For YScGa4N6 (Cm), we search for the biaxial strain in the (001) plane that yields a band gap of 2.58 eV within 0.02 eV, running rev-vdW-DF2 calculations in VASP. A prior relaxation with PBE supplies the crystal structures for these calculations. We restrict the runs to -2.4, -1.2, 0, +1.2 and +2.4 %, and no intermediate settings are computed.

Starting at 0 %, we find 2.52 eV. This is too low, and a single run does not show which way to go, so a second run follows at -2.4 %. It gives 2.65 eV. The linear estimate from the last two runs points to about -1.1 %. We run the nearest available setting, -1.2 %, and obtain 2.59 eV. This meets the target of 2.58 eV within the tolerance, so no further runs are needed.